At which biaxial strain in the (001) plane does the density of Al2CoNi (Pm) come to 5.83 g/cm³, within 0.01 g/cm³? The search answers this with PET-OMat-S calculations in UPET 0.3.1. Calculations are available only at -1.6, -0.8, 0, +0.8 and +1.6 %.

Run 1 is at 0 % and gives 5.76 g/cm³.

A result that is too low calls for a change of setting. The change is chosen because stretching a crystal usually lowers its density. -0.8 % is taken next. It yields 5.83 g/cm³. The result matches the target of 5.83 g/cm³ within the tolerance. No further run is needed.